Using Quantum ESPRESSO at the PBEsol level, we searched for the pressure giving BP (zinc blende) a Debye temperature of 1097 K, within 3 K. Only 0, 5, 10 and 20 GPa can be used as settings for the runs.

Starting at 0 GPa, we obtain 1067 K.

Starting from an extreme setting gave a value below the target. That leaves only the settings on one side, and 10 GPa comes next, at 1098 K. That falls within the tolerance, which ends the search after two runs.